I want the strain along [0001] under uniaxial stress that brings the maximum zone-centre phonon frequency without LO shift of GaInAsP (P3m1) to 333 cm⁻¹, within 1 cm⁻¹, and I find it through PET-OMat-S calculations in UPET. In this workflow I am limited to the settings -3, -2, -1 and 0 %.

Starting at 0 %, I get 321 cm⁻¹. Run one was made at the extreme setting and fell short of the target. With the remaining settings all on one side, −1 % came next. Its result was 327 cm⁻¹. A straight line through the last two runs reaches the target at about −2.0 %. The nearest available setting is −2 %, which gives 333 cm⁻¹. That is within the tolerance, so the search stops here.